## Search among crystals of space group P3m1 for a target elastic constant C44

Which of 11 crystals of space group P3m1 has an elastic constant C44 of 76.6 GPa, within 3.0 GPa? The elastic constant C44 is calculated for one candidate at a time with PET-OMAD-S in UPET 0.3.1.

From earlier calculations, the mean nearest-neighbour distance values are as follows.

| candidate | mean nearest-neighbour distance (Å) |
|---|---|
| Cd8Te3SeS4 | 2.583 |
| Ta2VMoC2 | 2.113 |
| HfTaWN3 | 2.178 |
| Zn3Cd3Se5S | 2.473 |
| Al5GaAs2N4 | 1.998 |
| In3Sb2P | 2.681 |
| W5MoN6 | 1.979 |
| GaIn2N3 | 2.047 |
| Mg3Te2Se | 2.675 |
| GaAlSb2 | 2.652 |
| Ca2Mg4Bi3Sb | 2.966 |

For crystals of space group P3m1, previous results link a larger mean nearest-neighbour distance to a lower elastic constant C44 in most cases, which informs the next choice.

For Ta2VMoC2, the first candidate, the elastic constant C44 comes out as 67.0 GPa. The result falls short of the target. Next is a crystal with a smaller mean nearest-neighbour distance, GaIn2N3 (2.047 Å), which gives 49.7 GPa. The result for GaIn2N3 moved away from the target, against the rule of thumb. Mean nearest-neighbour distance alone does not decide the outcome. The search continues. To bring the value up, W5MoN6 is taken next, with a smaller mean nearest-neighbour distance of 1.979 Å. It gives 77.6 GPa. It matches the target of 76.6 GPa. Search complete after three runs.